The goal is an ionisation energy of 5.249 eV for WMoSe2S2 (Cm), within 0.020 eV. We look for the number of layers that gives it. The runs use LDA in SIESTA. The geometries were fixed in advance. They had been relaxed with r2SCAN+D3(BJ). Nothing between the listed points is computed. The available settings are 1, 2, 3 and 5 layers.

We start at 1 layer. The result is 5.808 eV. With the extreme setting yielding an excessive value in the first run, the remaining candidates all lie on a single side. The subsequent calculation at 2 layers returns 5.411 eV. The trend is right. We just need more of it, so we run at 3 layers. That gives 5.309 eV. That step went the right way, but not far enough. So we go further, to 5 layers. It gives 5.256 eV. That result falls inside the tolerance. The search ends here, with four runs in total.